Which of 13 crystals that contain vanadium has a mean nearest-neighbour distance of 2.461 Å, within 0.020 Å? We calculate the mean nearest-neighbour distance for one candidate at a time, with rev-vdW-DF2 in VASP.

The table gives the known mean atomic mass of each candidate.

| candidate | structure | mean atomic mass (u) |
|---|---|---|
| VW3Se8 | Imm2 | 102.85 |
| VW3SeS7 | P3m1 | 75.49 |
| VCuTeSe | Pmm2 | 80.26 |
| VIr3O6 | R3 | 72.36 |
| VPtS4 | P-3m1 | 62.38 |
| VI2Cl2 | Cmmm | 75.13 |
| V2Si3Sn2C3 | P3m1 | 45.96 |
| TaVW2S8 | Imm2 | 71.34 |
| Zr3VC4 | Pm-3m | 46.58 |
| VAgP2Se6 | C2 | 69.46 |
| VWMo2Te8 | Pmm2 | 120.62 |
| Zr2TiVS8 | P-3m1 | 44.81 |
| VFe2Se4 | C2/m | 68.36 |

The choice follows a trend from earlier results for crystals that contain vanadium: a higher mean atomic mass mostly comes with a larger mean nearest-neighbour distance.

1. First we calculate VAgP2Se6. We get 2.327 Å.
2. The value falls short. We choose VCuTeSe, whose mean atomic mass of 80.26 u is higher. The calculation yields 2.468 Å.

This is within the tolerance of the target, and the search stops after two runs.